This section searches 13 crystals of space group C2/m for a crystal with a band gap of 2.1 eV, to within 0.1 eV. Each candidate in turn is calculated in VASP with HSE06.

For every candidate the mean atomic mass is known in advance. The values are given below.

| candidate | mean atomic mass (u) |
|---|---|
| V2Zn2O7 | 31.3 |
| Al2GaInCu4O8 | 38.8 |
| Mg6Se5S | 47.7 |
| HgPb4Te5 | 166.7 |
| TaCd2N3 | 74.6 |
| LaGa2Ag3O6 | 58.2 |
| LaAlAg2O4 | 55.7 |
| Ba2Cu2O3 | 64.2 |
| MgVO2 | 26.8 |
| Y2Cu3BiO6 | 56.1 |
| Ca2HgC3N6 | 33.4 |
| SiO2 | 20.0 |
| Ca2LuRuO6 | 45.2 |

For crystals of space group C2/m, earlier results link a higher mean atomic mass to a smaller band gap in most cases. The choice of the next candidate follows this rule.

1. Calculated first, Ba2Cu2O3 has a band gap of 3.5 eV.
2. Above the target as it is, this result calls for a crystal with a higher mean atomic mass. The choice falls on TaCd2N3, with 74.6 u, which gives 2.2 eV.

That matches the target of 2.1 eV within the tolerance, so this is the crystal that was looked for.